### Screening crystals that contain titanium for a chosen volume per atom

Which of 14 crystals that contain titanium has a volume per atom of 20.14 Å³, within 0.40 Å³? We calculate the volume per atom one candidate at a time with PBEsol in GPAW 26.7.0.

We already have the mean atomic mass for each crystal, listed below.

| candidate | mean atomic mass (u) |
|---|---|
| TiC (rock salt) | 30 |
| TiS (WC type) | 40 |
| Ti3Ta (Fm-3m) | 81 |
| Ti3In (Cu3Au type) | 65 |
| Ti3Al (Fm-3m) | 43 |
| TiSeS (P3m1) | 53 |
| TiAl (WC type) | 37 |
| Ti3Sn (Fm-3m) | 66 |
| TiO (WC type) | 32 |
| TiAu (CsCl type) | 122 |
| TiC (WC type) | 30 |
| TiSe (P4/nmm) | 63 |
| TiTe (NiAs type) | 88 |
| TiPd (P4/mmm) | 77 |

In crystals that contain titanium, a larger volume per atom mostly goes with a higher mean atomic mass, according to earlier results. This guides the search. First candidate: TiC (rock salt), with 9.93 Å³. This is too low, so we pick a crystal with a higher mean atomic mass: TiTe, at 88 u. It gives 20.27 Å³. This crystal fits, and the search is done after two runs.